Using PBE in VASP, we searched for the volume per atom at which InP (CsCl type) has a pressure of 4.3 GPa, within 0.7 GPa. Only 18.88, 19.266, 19.885, 20.212, 20.519 and 24.982 Å³ are available as settings for the runs.

The run at 18.88 Å³ gives 6.4 GPa. It is known that a smaller volume means a higher pressure. The result so far was too high, so the next setting was 20.212 Å³. This gave 0.4 GPa.

From a straight line through the last two results, the target lies at about 19.35 Å³. At 19.266 Å³, the closest setting, the value is 4.7 GPa. This lies within the tolerance, which ends the search after three runs.